Here the biaxial strain in the (10-10) plane is varied until the calculated volume per atom of SiO2 (P6_222) lies within 0.02 Å³ of 14.08 Å³. All runs use MACE-MPA-0 in MACE. The available settings are -0.75, 0, +0.75 and +1.5 %, and runs at any other setting are not possible.

The initial run is made at 0 % and returns 13.98 Å³. The latest result is too low. The next setting is taken from the side indicated by the fact that stretching a crystal usually gives it more volume, so the search proceeds to +1.5 %, where the value is 14.19 Å³. A linear estimate based on the last two runs gives about +0.71 %, and the run at the nearest available setting, +0.75 %, results in 14.09 Å³. The value is close enough to the target, and the workflow ends the search at this point.